At which share of Al replaced by Sc does the band gap of Al3GaB2N6 (Cm) reach 2.75 eV, within 0.01 eV? I answer this with PBE calculations in the unnamed code. Keep in mind that the calculations cover just 0, 33.3, 66.7 and 100 %. Values in between were not computed.

I start at 66.7 % and get 2.72 eV. I am below the target and do not yet know in which direction to go. At 0 % I get 3.95 eV. With the target between the results at 0 % and 66.7 %, I go to 33.3 % next and obtain 2.75 eV. This meets the target of 2.75 eV within the tolerance, and the search stops.